### What biaxial strain in the (0001) plane brings the density of TiPdGe (P-62m) to a target value

At what biaxial strain in the (0001) plane does TiPdGe (P-62m) get a density of 7.97 g/cm³, within 0.01 g/cm³? Calculations with PBE in the unnamed code answer that. Keep in mind that calculations could only be done for -1.5, -1, -0.5 and 0 %.

At 0 %, the first calculation comes out at 7.92 g/cm³.

Given that stretching a crystal usually lowers its density and that the result is too low, -1 % is next. That run returned 7.98 g/cm³.

That matches 7.97 g/cm³ within tolerance, so the search is done.

Between the runs, an interpolation puts exactly 7.97 g/cm³ at roughly -0.833 %.